At what share of Cs replaced by K does the lattice parameter a of CsCl (CsCl type) come to 3.9754 Å, within 0.0200 Å? This is settled by calculations with LDA in Quantum ESPRESSO. No settings other than 0, 25, 50, 75 and 100 % were accessible to the calculations.

A first calculation at 50 % gives 3.8365 Å. Since the value is too low and one run leaves the direction open, the next run is at 75 %, giving 3.7456 Å. The direction was wrong, so 25 %, on the other side, is tried next. It gives 3.9088 Å. A straight line through the last two runs reaches the target at about 5 %. The nearest available setting, 0 %, gives 3.9676 Å. This is close enough to the target, and four runs suffice.